Which of 11 crystals that contain zirconium has a band gap of 1.654 eV, within 0.100 eV? The candidates were calculated one at a time with LDA in CP2K to answer this. The crystal structures used here had been relaxed beforehand with PBE.

The following table gives the known mean atomic mass of each candidate.

```
candidate	mean atomic mass (u)
Zr2Ag (I4/mmm)	96.8
Sc2ZrS2N2 (P-6m2)	39.0
Zr2TiO6 (Immm)	36.3
Zr2Ni (I4/mcm)	80.4
Zr4AlGaC2 (P-6m2)	60.7
ZrNi5 (F-43m)	64.1
Zr2SiGeO8 (I-4)	34.3
ZrSi2 (Cmcm)	49.1
ZrTiN2O (Cc)	36.6
Sc4Zr2TiO12 (R-3)	31.7
ZrTi2Pb3O9 (P4mm)	63.5
```

Earlier results for crystals that contain zirconium show that those with a higher mean atomic mass mostly have a smaller band gap, and this guided the choice of candidates.

The first calculation, for Zr2Ag, gives a band gap of 0.000 eV. The value is too low, which points to a crystal with a lower mean atomic mass, and ZrNi5, whose mean atomic mass is 64.1 u, yields 0.000 eV. As the result falls short of the target, Sc2ZrS2N2, with a lower mean atomic mass of 39.0 u, is calculated next and gives 0.512 eV. Being too low, the result leads to Zr2SiGeO8, a candidate with a lower mean atomic mass of 34.3 u. Its calculation gives 3.813 eV. A linear estimate from the two latest results places the target near a mean atomic mass of 37.4 u, so ZrTiN2O, whose mean atomic mass of 36.6 u is the closest among those remaining, is next. It gives 1.561 eV. This crystal meets the target within the tolerance and ends the search.